Search over biaxial strain in its plane for a target minimum direct gap of InTe (single layer)

The question here is at which biaxial strain in its plane the minimum direct gap of InTe (single layer) comes within 0.030 eV of 1.199 eV. I answered it with PBEsol calculations in FLEUR. I had relaxed the crystal structures with PBE before these calculations. Calculations are possible at -2, -1, 0, +1 and +2 % only, and at no other setting.

My first run was at -2 %, and the result is 1.710 eV. At the extreme setting used first, the result was too high. I therefore turned to the remaining side and ran -1 %, which gives 1.566 eV.

A straight line through the last two runs reaches the target at about +1.5 %. The nearest setting available is +2 %, which gives 1.062 eV. Taking the last two runs and joining them by a straight line gives about +1.2 % for the target. Running +1 %, the closest available, gives 1.219 eV. The result meets the target of 1.199 eV within the tolerance, so the search ends after four runs.